The task for AlGaPN (P3m1) is to find the biaxial strain in the (0001) plane that brings its density to 3.970 g/cm³, within 0.010 g/cm³, using PBEsol calculations in VASP. We can run at -2, -1, 0, +1 and +2 %, with nothing in between.

A first run is made at 0 % and gives 3.914 g/cm³. With the value too low and the fact that stretching a crystal usually lowers its density, -1 % is the next setting to run. It yields 3.974 g/cm³. That is within tolerance, so the search stops here.